This section determines the biaxial strain in the (100) plane for which the density of ZnGeN2 (Pna2_1) is 5.96 g/cm³ within 0.01 g/cm³. All runs use PET-OMat-S in UPET 0.3.1. Runs are available at -1.5, -1, -0.5 and 0 % and at no intermediate or further settings.

The run at 0 % is the first and gives 5.87 g/cm³.

Because stretching a crystal usually lowers its density, a value that is too low indicates which side to search. The next setting was −0.5 %, and the result was 5.91 g/cm³.

The straight line through the two most recent results crosses the target at about −1.12 %. At −1 %, the nearest setting available, the result is 5.95 g/cm³.

The result is within the tolerance, which ends the search. In total, three runs were needed.